On the pressure required for a given lattice parameter b of CaZr2PbO6 (Amm2)

The task is to find the pressure at which the lattice parameter b of CaZr2PbO6 (Amm2) reaches 7.96 Å, within 0.01 Å. This is answered by calculations with PBEsol in VASP 6.6.1. The settings for which runs can be made are limited to 0, 4, 8 and 16 GPa. Values between or beyond these cannot be calculated.

Starting at 0 GPa, the calculation gives 8.10 Å.

With the value too high, the choice of the next setting follows from physics: pressure usually shortens the lattice parameters. The run at 8 GPa gives 7.96 Å.

This is within the tolerance, and the search ends here.